### Which biaxial strain in its plane gives TaS2 (single layer) the wanted work function

I want the biaxial strain in its plane at which TaS2 (single layer) has a work function of 6.00 eV, to within 0.01 eV. To find it, I run PBEsol calculations in GPAW 26.7.0. Runs are only possible at 0, +1, +2 and +4 %.

My first calculation is at 0 %, and the result is 5.97 eV. I began with the setting at the end of the range. The value there is too low, so the remaining candidates all lie on one side, and I continue with +1 %, which gives 6.00 eV. With this I have met the target of 6.00 eV after two runs.